### Determination of the pressure that yields a prescribed minimum direct gap in Zr2HfO6 (Immm)

Calculations with PBE in CP2K are used to find the pressure for which Zr2HfO6 (Immm) attains a minimum direct gap of 3.928 eV, to within 0.005 eV. The crystal structures had previously been relaxed with LDA. The settings considered here are restricted to 0, 2.5, 5 and 7.5 GPa.

At 0 GPa, a value of 3.836 eV is obtained. The first calculation used the setting at one end of the range and gave a value below the target. The search was accordingly restricted to the remaining side, where 2.5 GPa yielded 3.867 eV. A linear estimate from the last two runs places the target near 7.4 GPa. The closest setting available is 7.5 GPa, and it yields 3.926 eV. The target is thus reached within the tolerance, and the search was completed after three runs.